This section records a search among 12 bromine-doped crystals for one with a substitution energy of 0.82 eV, with a tolerance of 0.20 eV. Candidates are calculated one after another with PBEsol using the unnamed plane-wave code.

Values of the distance to the site's neighbours for all candidates, obtained in earlier calculations, are collected in the table below.

```
candidate     crystal structure                      defect  mean distance to neighbours (Å)
Cd4SeS3                    R-3m  Br-doped, cell of 32 atoms                             2.88
LiNbO3                      R3c  Br-doped, cell of 40 atoms                             2.52
CdAg2SnSe2S2               Fmm2  Br-doped, cell of 32 atoms                             2.86
Zn2TeSe                      P2  Br-doped, cell of 24 atoms                             2.99
Sc2S3                      Fddd  Br-doped, cell of 40 atoms                             2.77
GeSnSeS3                     P1  Br-doped, cell of 36 atoms                             2.70
Ag3AsS4                  Pmn2_1  Br-doped, cell of 32 atoms                             2.75
MoP2                     Cmc2_1  Br-doped, cell of 36 atoms                             2.40
Ag3SeNO3                    R3c  Br-doped, cell of 32 atoms                             1.90
AlN                    wurtzite  Br-doped, cell of 72 atoms                             2.45
Cu2GeS3                    Imm2  Br-doped, cell of 30 atoms                             2.65
CuCSN                       R3m  Br-doped, cell of 32 atoms                             1.79
```

Earlier results for bromine-doped crystals show that those with a larger distance to the site's neighbours mostly have a lower substitution energy. This trend, which holds for bromine-doped crystals, guides the choice of candidates.

Beginning with Br-doped MoP2, the result is 2.29 eV.

Since the result exceeds the target, Br-doped Cu2GeS3 is chosen next for its larger distance to the site's neighbours of 2.65 Å. Its value is 0.88 eV.

Being within the tolerance, this crystal satisfies the search, and no further candidates are examined.